### A hunt through crystals that contain oxygen for a given density

We have 13 crystals that contain oxygen and want one with a density of 5.370 g/cm³, give or take 0.100 g/cm³. Each candidate gets its own PET-OMat-S calculation in UPET 0.3.1.

We already know the mean atomic mass for all candidates. Here are the values.

```
candidate,structure,mean atomic mass (u)
CoSb2O4,P4_2/mbc,52.35
Ga2CO,P3m1,41.86
Sr2MoPbO6,Fm-3m,57.44
GaCuW2O8,P2,52.41
Ti3VO8,P-4m2,26.88
MgCuO2,Pmn2_1,29.96
Mg2VBO6,R3,20.64
MgZn3O4,Pm-3m,35.56
Ti3GeO8,Pmmm,28.69
CaBe3O4,I-42m,16.39
CsAlC2O6,R-3,27.99
LaTiTaO6,P312,51.52
La4Zr2HfO12,R-3,58.35
```

Earlier results for crystals that contain oxygen show that those with a higher mean atomic mass mostly have a higher density as well. This trend guides the choice of candidates.

We begin with CsAlC2O6, which gives 3.431 g/cm³. Since the value lies below the target, we choose CoSb2O4 for its higher mean atomic mass, 52.35 u. Its result is 5.440 g/cm³. This crystal fits the target, and the search finishes after two runs.